Target: a lattice parameter a of 3.234 Å, within 0.003 Å, for WSe2 (P6_3/mmc). Setting varied: pressure. Method: LDA in SIESTA. The accessible settings are limited to 0, 2, 4 and 6 GPa.

At 2 GPa, the first run yields 3.252 Å. So far the result is too high. Because pressure usually shortens the lattice parameters, the search moves to 4 GPa. The result there is 3.233 Å. The value falls within the tolerance, and no further runs are needed.